Finding the share of Cs replaced by K that gives Cs2PtC2 (P-3m1) a chosen volume per atom

The question is which share of Cs replaced by K brings the volume per atom of Cs2PtC2 (P-3m1) to 24.3 Å³, within 0.3 Å³. Calculations with PBE in the unnamed code answer it. The available settings are 0, 25, 50, 75 and 100 %. No others can be run.

The first run, at 75 %, gives 26.2 Å³. That is too high. The direction is not yet clear, so a second run follows at 50 %. It gives 27.7 Å³. Wrong direction. The next setting, 100 %, lies on the other side. It yields 24.5 Å³. This is within the tolerance. The search ends.